**Finding the share of In replaced by Al that gives Ga2In6Te3Se5 (Pm) a chosen formation energy**

Our goal: tune the share of In replaced by Al until the formation energy of Ga2In6Te3Se5 (Pm) comes to -0.609 eV/atom, to within 0.003 eV/atom. Each run is an r2SCAN+D3(BJ) calculation done in VASP. Keep in mind that runs are possible only at 0, 16.7, 66.7, 83.3 and 100 %, and at no other setting.

The first run is at 0 %, and it gives -0.542 eV/atom. Starting at the edge of the available settings gave a value above what we want. Nothing lies past that edge, so the search can only continue inward, with 16.7 %. That run gives -0.551 eV/atom. We keep going in the same direction, to 66.7 %, since the last step didn't reach the target. The result is -0.603 eV/atom. The direction was right, the step was too small. So we continue to 83.3 % and get -0.610 eV/atom. This result is close enough to the target of -0.609 eV/atom, which ends the search. For the record, an interpolation between runs puts exactly -0.609 eV/atom at roughly 80.9 %.